The question for ScS (rock salt) is at which share of Sc replaced by Lu its density reaches 6.2 g/cm³, within 0.3 g/cm³. I am answering it with PBE calculations in the unnamed code. I have set up calculations at 0, 25, 50, 75 and 100 % only. Settings between these values are not possible.

I started at 0 %, which gives 3.6 g/cm³. First run: extreme setting, value too low. Remaining settings lie on one side. Run at 25 % gives 5.0 g/cm³. From a straight line through the two most recent points, the target should be near 46 %. Running at 50 %, the closest available setting, gives 6.3 g/cm³. Since this is within the tolerance, no further runs were needed.